The aim here is a mean nearest-neighbour distance of 2.452 Å for VNi3 (I4/mmm), accurate to 0.001 Å, and the setting to vary is the strain along [001] under uniaxial stress. All runs use PBEsol in VASP. It is worth stating the constraint explicitly: the only settings available for runs are -0.5, 0, +0.5 and +1 %.

The first calculation is done at 0 %. It gives 2.460 Å. The value is above the target. With a single point the direction is not yet known, so a second run follows at -0.5 %. It gives 2.465 Å. If we draw a straight line through the last two points, it meets the target near +0.80 %. We take +1 %, the closest setting we have, and obtain 2.452 Å. That lies within the tolerance of the target, so the search ends here.